The task is to find the strain along [010] under uniaxial stress for which the transverse strain of Al5P4N (Imm2) equals -0.627 %, allowing 0.050 %. Runs are done with PET-OMAD-S in UPET. The available settings are -1.6, -0.8, +0.8 and +1.6 %. No runs are possible between or beyond them.

Starting at -0.8 % gives 0.212 %. The result is too high, and a crystal that is stretched in one direction usually shrinks across it. Moved to +0.8 % accordingly, which gives -0.243 %. From a linear estimate the target lies at about +2.15 %. The run at +1.6 %, as near as is available, gives -0.610 %. That meets the target of -0.627 % within tolerance. No further runs needed.